## Selection of a crystal by surface energy from films with (11-20) faces

The question is which of 11 films with (11-20) faces has a surface energy of 0.68 J/m², within 0.05 J/m². The surface energy is calculated with LDA in VASP, one candidate at a time. Values of the mean nearest-neighbour distance from earlier calculations are available for all candidates and are given in the table.

| candidate | crystal structure | film | mean nearest-neighbour distance (Å) |
|---|---|---|---|
| GaInBiAs(11-20) | P3m1 | 4.3 Å | 2.50 |
| NaFeO2(11-20) | R-3m | 8.6 Å | 1.95 |
| Zn4SeS3(11-20) | P3m1 | 7.6 Å | 2.26 |
| AlInSbN(11-20) | R3m | 5.8 Å | 2.09 |
| SnPbSb2(11-20) | R3m | 6.2 Å | 2.95 |
| MnSiSb2(11-20) | P3m1 | 4.0 Å | 2.63 |
| TaWN2(11-20) | P3m1 | 4.5 Å | 1.98 |
| ScAlN2(11-20) | P-6m2 | 7.0 Å | 1.95 |
| ZrTiN2(11-20) | R-3m | 6.2 Å | 2.03 |
| B3SbAsP(11-20) | P3m1 | 6.8 Å | 2.00 |
| Ga3SbP2(11-20) | P3m1 | 7.9 Å | 2.37 |

The choice was guided by earlier results for films with (11-20) faces, in which a larger mean nearest-neighbour distance usually accompanied a lower surface energy.

A calculation for ZrTiN2(11-20), the first candidate, yields 3.09 J/m². This is too high, so a crystal with a larger mean nearest-neighbour distance is taken next: SnPbSb2(11-20), with a mean nearest-neighbour distance of 2.95 Å. It gives 0.42 J/m². The value being too low, the search turns to MnSiSb2(11-20), which has a smaller mean nearest-neighbour distance (2.63 Å). Its calculated value is 0.60 J/m². Drawing a straight line through the last two points suggests a mean nearest-neighbour distance of roughly 2.49 Å, and GaInBiAs(11-20), at 2.50 Å, is the closest candidate left. Its value is 0.43 J/m². The value for GaInBiAs(11-20) departs from the expected trend, and the mean nearest-neighbour distance is therefore not all that counts. Since the value falls short of the target, the next candidate is Ga3SbP2(11-20), whose mean nearest-neighbour distance is smaller at 2.37 Å. Its result is 0.70 J/m². This crystal is therefore the one that was sought, and the search ended there.